At which pressure does the change in volume per atom of Li2TaNbO6 (Fm-3m) reach -2.21 %, to within 0.20 %? Calculations with r2SCAN in VASP answer this. Calculations are limited to 2.5, 5, 7.5 and 10 GPa.

At 7.5 GPa, the first calculation gives -3.31 %.
Too low. The direction is not yet known, so a second run is made at 2.5 GPa. It gives -1.16 %.
On a linear estimate the target lies at about 4.9 GPa. The nearest setting that can be used is 5 GPa. It gives -2.25 %.
That is within the tolerance, so the search ends here.